### Target volume per atom in crystals that contain silicon

The question is which of 10 crystals that contain silicon has a volume per atom of 25.4 Å³, within 0.5 Å³. The volume per atom is calculated with PET-MAD-S 1.6 in UPET, one candidate after the other. Candidates and their known mean atomic mass:

| candidate | structure | mean atomic mass (u) |
|---|---|---|
| Si5SnAs8 | Pm | 61 |
| HfTi7Si8 | Pm | 46 |
| Ba2SiO4 | Pnma | 52 |
| Si5Ge | Amm2 | 36 |
| Si4GeSn3 | R3m | 68 |
| SiGeSn | Ima2 | 73 |
| CoSi2 | fluorite | 38 |
| Si5GeSn2C4 | Pm | 42 |
| SiSn | NiAs type | 73 |
| SiC3 | P-4m2 | 16 |

For crystals that contain silicon, earlier results link the two properties. Those with a higher mean atomic mass mostly have a larger volume per atom. The next candidate is chosen on this basis.

Candidate 1 is Si5SnAs8, with a result of 24.2 Å³. This is too low. So a crystal with a higher mean atomic mass is next: Si4GeSn3, with 68 u. It gives 25.6 Å³. This crystal is the match. The search took two runs.